We searched 9 crystals that contain gallium for an effective hole mass of 5.260 mₑ (tolerance 0.070 mₑ), calculating one candidate after another with PBEsol in GPAW 26.7.0.

From earlier calculations, the candidates have the following band gaps:

| candidate | structure | band gap (eV) |
|---|---|---|
| ScAlGa4In2Se12 | P1 | 0.62 |
| AlGa8InAs10 | P-4 | 0.44 |
| CsGaF4 | I-4m2 | 5.31 |
| Cs2NaGaCl6 | R-3m | 3.22 |
| Al2GaIn2As5 | Cm | 0.56 |
| Ga2Cu2TeS3 | C2 | 0.52 |
| LiGa2CuTe4 | I-4 | 0.86 |
| Ga2CS | P3m1 | 1.13 |
| LiGaSe2 | P-3m1 | 0.60 |

Earlier results for crystals that contain gallium suggest that the effective hole mass is mostly larger where the band gap is larger, and the search uses this as a guide.

The first candidate is Al2GaIn2As5, with an effective hole mass of 0.106 mₑ.

Below the target, hence a larger band gap: CsGaF4, with 5.31 eV, gives 5.253 mₑ.

This is the crystal sought, so the search ends here.